Setting the volume per atom of P (Pm-3m) through the pressure

For P (Pm-3m), I look for the pressure at which the volume per atom comes to 13.62 Å³, within 0.05 Å³, using r2SCAN+D3(BJ) in GPAW. I can run the calculations at 0, 2.5, 5 and 10 GPa and at no other settings.

At 10 GPa, the first run comes out at 13.24 Å³. So far the value comes out too low. I choose 5 GPa next because pressure lowers the volume per atom, and it gives 13.65 Å³. It falls within the tolerance, which ends the search after two runs.